The candidates are 13 crystals that contain ruthenium. The goal is a density of states near the Fermi level of 1.46 states/eV per atom, within 0.04 states/eV per atom. We calculate the density of states near the Fermi level of one candidate after another, with revPBE in GPAW 26.7.0. All structures had been relaxed with PBEsol first. That is a different method from the one used here.

Each candidate's mean atomic mass is known in advance. It is given below.

| candidate | mean atomic mass (u) |
|---|---|
| NbRuO4 (Cmmm) | 43 |
| IrRu (Cmmm) | 147 |
| Ru3Si (Fm-3m) | 83 |
| TiTaRu2 (P4/mmm) | 108 |
| ZrRuAs (P-62m) | 89 |
| AlNiRu2 (Heusler) | 72 |
| TiRu2BiO6 (R3) | 55 |
| HfTiRuN3 (Imm2) | 62 |
| AlRu (CsCl type) | 64 |
| TiRuPb2O6 (P4/mmm) | 66 |
| Co2NiCu2Ru3 (C222) | 76 |
| NiCu2Ir2Ru3 (C222) | 109 |
| CoNiRuSi6 (Imm2) | 43 |

Earlier results for crystals that contain ruthenium help here. In these, the density of states near the Fermi level is mostly higher when the mean atomic mass is higher. The calculation for ZrRuAs comes first. It gives a density of states near the Fermi level of 0.64 states/eV per atom. Too low. Next is NiCu2Ir2Ru3, whose mean atomic mass is higher (109 u). The result is 1.20 states/eV per atom. Below the target. The next candidate, IrRu, has a higher mean atomic mass of 147 u. It gives 1.48 states/eV per atom. This crystal matches the target. The search ends.